Tuning the strain along a shortest lattice vector under uniaxial stress to reach a chosen effective electron mass in Mo2SeS3 (single layer)

Which strain along a shortest lattice vector under uniaxial stress brings the effective electron mass of Mo2SeS3 (single layer) to 0.493 mₑ? We accept anything within 0.009 mₑ. To find out, we run PW91 in VASP. All structures had already been relaxed with PBEsol. The values here were calculated on those structures. The catch is that runs exist for -1.6, -0.8, 0, +0.8 and +1.6 % and for nothing in between.

The first run is at 0 %. It gives 0.524 mₑ.

That is too high. One run does not tell us which way to go, so we try +0.8 %. It gives 0.497 mₑ. That is close enough to the target. The search took two runs.